## Young's modulus among crystals that contain zinc

The question: which of 12 crystals that contain zinc has a Young's modulus of 54 GPa, within 5 GPa? The Young's modulus is calculated with MACE-MPA-0 in MACE, for one candidate at a time.

Earlier calculations give the formation energy of each candidate. They are listed below.

```
candidate     structure  formation energy (eV/atom)
Zn5BeTeS5          P3m1                     -0.7463
ZnSnO3               Cm                     -1.5376
BaSrZnTeO6        F-43m                     -2.1293
ZnCdHgSe3          P3m1                     -0.4983
Zn2GePbO6            R3                     -1.4080
CaZnCd2O4         P-42m                     -1.6876
Zn2CdHgS4            Cm                     -0.5694
Zn2BeHgS4          P3m1                     -0.6307
ZnCdSiGeO6           Pc                     -1.7859
MgZn2CdSi2O8       C2/m                     -2.1893
Zn2PdPtO4          R-3m                     -0.8974
Zn4TeSeO2         P-42m                     -0.8771
```

We use a rule from earlier results for crystals that contain zinc. A higher formation energy usually comes with a lower Young's modulus. This guides the choice. We begin with Zn4TeSeO2. It gives 60 GPa. A higher formation energy should bring the value down. So we try Zn5BeTeS5, at -0.7463 eV/atom. The result is 81 GPa. The result for Zn5BeTeS5 moved away from the target, against the rule of thumb. So the formation energy is not all that counts. We carry on. A higher formation energy should bring the value down. So we try ZnCdHgSe3, at -0.4983 eV/atom. The result is 40 GPa. The last two results, joined by a straight line, point to a formation energy of roughly -0.5830 eV/atom. Next: Zn2CdHgS4 (-0.5694 eV/atom), result 56 GPa. This is the crystal we were looking for.